Search over biaxial strain in the (010) plane for a prescribed minimum direct gap in AlGaIn6S8 (Amm2)

Calculations with PBE in VASP were used to find the biaxial strain in the (010) plane that brings the minimum direct gap of AlGaIn6S8 (Amm2) to 1.175 eV within 0.005 eV. Calculations are available only at -2.4, -1.2, 0, +1.2 and +2.4 %.

A first run was made at +1.2 %. It gives 1.114 eV. Too low. With only one run, the direction is unknown, so -1.2 % was tried next. The result is 1.174 eV. The result agrees with the target of 1.175 eV within the tolerance, so no further runs were made.